To find the strain along [010] under uniaxial stress that brings the minimum direct gap of MgSnO2 (P2_1/m) to 4.11 eV within 0.02 eV, a series of r2SCAN0 calculations was run in VASP 6.6.1. The calculations start from structures that had been relaxed with PBEsol. Calculations are, however, available only at -1, -0.5, 0, +0.5 and +1 %, so the answer must be drawn from these settings alone.

Starting at 0 %, one obtains 4.04 eV. The result lies below the target, but one run cannot indicate the direction to move. A second run at +0.5 % gives 4.08 eV. A linear estimate from the last two points places the target near +0.88 %, so the next run is at +1 %, the closest setting available. It gives 4.17 eV. Although the target of 4.11 eV is bracketed by the results for +0.5 % and +1 %, two neighbouring settings, it is not matched within the tolerance by either. The best available is +0.5 %, at 4.08 eV. A linear estimate places the target at about +0.67 %.